**Matching the mean nearest-neighbour distance of TiCrAlC (P-3m1) to a target through the biaxial strain in the (0001) plane**

At which biaxial strain in the (0001) plane does the mean nearest-neighbour distance of TiCrAlC (P-3m1) reach 2.1890 Å, within 0.0010 Å? Calculations with WC in SIESTA answer this. The possible settings are -2, -1, 0, +1 and +2 %, and no others.

First result: 2.1817 Å, at 0 %. Because stretching a crystal usually moves its atoms apart, a result that is too low points to +2 %. That run gives 2.1972 Å. A linear estimate from the last two runs puts the target at about +0.9 %, so we run the closest setting, +1 %, and get 2.1892 Å. This lies close enough to the target of 2.1890 Å, and the search is complete after three runs.

The table lists every run above in order.

| strain (%) | mean nearest-neighbour distance (Å) |
|---|---|
| 0 | 2.1817 |
| 2 | 2.1972 |
| 1 | 2.1892 |